Aim: find which of 13 crystals that contain tantalum reaches a mean nearest-neighbour distance of 1.96 Å, give or take 0.03 Å. Method PBE, program VASP, one crystal at a time.

I already have the mean atomic mass for each of them:

```
candidate,structure,mean atomic mass (u)
TaNb3O8,Pmmm,49.0
Cs2TaVS6,Fm-3m,69.0
TiTa2NbO8,Cmmm,52.6
TaNb2VC4,R3m,58.2
Ta3CN2,Amm2,97.1
YTaN2F2,P-4m2,56.0
TiTaGe4,F222,86.6
Na2TaNbO6,Amm2,41.6
TaAsO4,Cmcm,53.3
TaAl2,fluorite,78.3
TiTaCuRu,F-43m,98.4
ZrTaSi2,Pmc2_1,82.1
TiTaCN,P4/mmm,63.7
```

My choice follows earlier results for crystals that contain tantalum, in which a higher mean atomic mass mostly came with a larger mean nearest-neighbour distance.

First candidate: ZrTaSi2. Its mean nearest-neighbour distance comes out as 2.55 Å.

The result is too high. Next is TaNb3O8, with a mean atomic mass of 49.0 u, which is lower. It gives 2.03 Å.

Linear estimate: a mean atomic mass of about 44.5 u. Among the remaining crystals Na2TaNbO6 comes closest at 41.6 u. It gives 1.97 Å.

This crystal meets the target of 1.96 Å, and the search is over.